So, for CaI2 (Pnnm): which strain along [010] under uniaxial stress brings its volume per atom to 37.820 Å³, to within 0.008 Å³? We'll work it out with LDA, using SIESTA. Keep in mind that the choices are -0.8, 0, +0.8 and +1.6 %. We can't do a run at any other setting.

First try: 0 %, which gives 37.864 Å³. The value so far is too high, and we know that stretching a crystal usually gives it more volume. That points us to -0.8 %, which gives 37.816 Å³. That lands inside the tolerance around the target of 37.820 Å³, so we stop.